To find the biaxial strain in the (0001) plane that brings the mean nearest-neighbour distance of ZnS (P6_3mc) to 2.289 Å (within 0.001 Å), I ran a series of LDA calculations with CP2K. The settings available are -0.8, 0, +0.8 and +1.6 %. No other values can be run.

The run at +0.8 % is the starting point, and it yields 2.303 Å. The value so far is too high. Since stretching a crystal usually moves its atoms apart, the next setting to try is -0.8 %, and that gives 2.289 Å. That meets the target within the tolerance, and the search ends here.